### Finding the pressure that gives Sb2Te3 (R-3m) a target mean nearest-neighbour distance

We want the pressure at which Sb2Te3 (R-3m) has a mean nearest-neighbour distance of 2.9452 Å, give or take 0.0040 Å. The runs below use PET-MAD-S 1.6+D3(BJ) in UPET. The settings available are 0, 2, 4 and 8 GPa. No other values can be run.

A first calculation at 0 GPa comes out at 3.0249 Å.
At this point the result is too high. The physics helps here: pressure usually brings the atoms closer together. So 4 GPa is the sensible next step, and it returns 2.9764 Å.
Drawing a straight line through the last two points puts the target near 6.6 GPa. The closest setting I can use is 8 GPa, and it gives 2.9432 Å.
That is within the tolerance, so the search stops here.

To keep things easy to follow, all runs are collected below in the order they were done.

| pressure (GPa) | mean nearest-neighbour distance (Å) |
|---|---|
| 0 | 3.0249 |
| 4 | 2.9764 |
| 8 | 2.9432 |